### A search of crystals that contain aluminium for a given band gap

Out of 9 crystals that contain aluminium we seek one whose band gap is 2.62 eV to within 0.10 eV, computing the band gap for one candidate at a time with AM05 in VASP 6.6.1. Lattice and atomic positions were taken from an earlier relaxation carried out with PBEsol. The table gives the known mean atomic mass of all candidates.

| candidate | structure | mean atomic mass (u) |
|---|---|---|
| AlAsN2O | Cc | 29.2 |
| AlFe2B2 | Cmmm | 32.1 |
| TiAl2W3C2 | P-3m1 | 84.7 |
| ScZnAlO4 | R3m | 28.8 |
| Al2SnPbO6 | Fm-3m | 47.6 |
| Al2GaInN4 | P3m1 | 36.8 |
| Lu4AlGaIn4N10 | Pm | 69.8 |
| LaYAl2O6 | R32 | 37.8 |
| CaAlCuSb2 | P3m1 | 74.8 |

The choice of candidates is guided by a trend seen in earlier results for crystals that contain aluminium: where the mean atomic mass is higher, the band gap is mostly smaller.

The first candidate is Lu4AlGaIn4N10, with a band gap of 1.54 eV. The result lies below the target, which points to a lower mean atomic mass. The next candidate is Al2SnPbO6, with 47.6 u, and it gives 0.00 eV. With Al2SnPbO6 the value moved away from the target, contrary to the rule of thumb. The mean atomic mass evidently does not decide everything, and the search goes on. Since the value is too low, the next crystal should have a lower mean atomic mass. The choice is ScZnAlO4, at 28.8 u, and it yields 2.58 eV. With this the search is complete. This crystal meets the target of 2.62 eV within the tolerance.